The task is to find the pressure at which ZnCdW2O8 (P2) has a lattice parameter b of 5.6430 Å. A deviation of 0.0100 Å is allowed. Each run uses PET-OMat-S in UPET. Settings in between cannot be run. The allowed settings are 0, 5, 10 and 20 GPa.

We begin with 0 GPa. This gives 5.9376 Å.

The last result was too high. The next step follows from the fact that pressure usually shortens the lattice parameters. We therefore try 10 GPa. The run gives 5.7658 Å.

A linear estimate from the last two runs points to about 17.1 GPa. We take the nearest setting, 20 GPa. The result is 5.6492 Å.

The value lies within the tolerance. We stop after three runs.

Every run from this section appears in the following table. The rows follow the order of the runs.

| pressure (GPa) | b (Å) |
|---|---|
| 0 | 5.9376 |
| 10 | 5.7658 |
| 20 | 5.6492 |